Finding the biaxial strain in the (001) plane that gives AlB2PN2 (Cm) a chosen density

Calculations with PET-OMat-S+D3(BJ) in UPET are used to find the biaxial strain in the (001) plane at which the density of AlB2PN2 (Cm) comes to 2.642 g/cm³, within 0.004 g/cm³. The choice is limited to -1, -0.5, 0, +0.5 and +1 %, since these are the only settings at which runs can be made.

The result of the first run, at -1 %, is 2.731 g/cm³.

Here the value is too high, and stretching a crystal usually lowers its density. This points to 0 % as the next setting, which yields 2.681 g/cm³.

A linear estimate from the last two results places the target near +0.78 %, so the next run is at +1 %, the closest setting. It gives 2.643 g/cm³.

The result lies within the tolerance, and the search stops here.